## A target density among crystals of two elements

The aim is to find which of 13 crystals of two elements has a density of 4.881 g/cm³ to within 0.600 g/cm³. Candidates are taken one at a time and calculated with PBEsol+D3(BJ) in GPAW 26.7.0.

For every candidate we already know the mean atomic mass, as listed below.

| candidate | structure | mean atomic mass (u) |
|---|---|---|
| Ti3Sn | Cu3Au type | 65.6 |
| PtMo | WC type | 145.5 |
| Na2S | antifluorite | 26.0 |
| AlPt | CsCl type | 111.0 |
| Al3Cu2 | P-3m1 | 41.6 |
| SbAs | R3m | 98.3 |
| Al2Cu | I4/mcm | 39.2 |
| InAg3 | Cu3Au type | 109.6 |
| Mn3Si | Fm-3m | 48.2 |
| TaN | rock salt | 97.5 |
| MoP | WC type | 63.5 |
| Ta3Ru | Fm-3m | 161.0 |
| MgB2 | P6/mmm | 15.3 |

For crystals of two elements, earlier calculations show that the density is mostly higher where the mean atomic mass is higher. We made use of this trend when choosing candidates.

Our first candidate, SbAs, gives a density of 6.902 g/cm³.

Since the value is too high, the next choice is Ti3Sn, with a lower mean atomic mass of 65.6 u. Its result is 6.568 g/cm³.

The result is above the target. We therefore pick Mn3Si, whose mean atomic mass is lower at 48.2 u, and obtain 7.548 g/cm³.

With Mn3Si the value went the wrong way, contrary to the rule of thumb. This shows that the mean atomic mass alone does not decide the result, and the search goes on. To bring the value down, we take Na2S, which has a lower mean atomic mass (26.0 u). This gives 1.987 g/cm³.

The next candidate is chosen with a straight line through the last two results, which meets the target at a mean atomic mass of about 37.6 u. This is closest to Al2Cu (39.2 u), which gives 4.663 g/cm³.

This crystal therefore meets the requirement, which completes the search after five runs.